The task is to find the share of Zn replaced by Cd at which MgZn3O4 (Amm2) has a lattice parameter b of 6.76 Å, to within 0.03 Å. I use SevenNet-l3i5 in SevenNet 0.13.0 for the runs. Runs are possible at 0, 33.3, 66.7 and 100 %, and at no settings outside this list.

The run at 0 % comes first and gives 6.54 Å. Run one was made at the extreme setting and fell short of the target. With the remaining settings all on one side, 33.3 % came next. Its result was 6.74 Å. This result is close enough to the target of 6.76 Å, and I end the search after two runs.